At which share of Ni replaced by Rh does the density of YNi5 (P6/mmm) reach 9.013 g/cm³, within 0.100 g/cm³? Calculations with PBEsol in VASP are used to find out. Runs can be done only at 0, 40, 60, 80 and 100 %, and at no other settings.

We start at 60 %, which gives 9.502 g/cm³.

That is above the target, and a single run does not show which way to move, so a second run is made at 40 %. It gives 9.049 g/cm³.

Close enough to 9.013 g/cm³, so no further runs are needed.